We search for the biaxial strain in the (100) plane that brings the volume per atom of AlGaIn2As4 (Pmm2) to 24.83 Å³, allowing 0.04 Å³, using PBEsol in VASP 6.6.1. Runs are possible only at -2.4, -1.6, -0.8 and 0 %, so the answer is limited to these settings.

Starting from 0 %, the calculation returns 25.37 Å³. Setting -1.6 % is tried next and gives 24.85 Å³. The choice follows from the last result being too high, since stretching a crystal usually gives it more volume. This is within the tolerance, so the search stops here.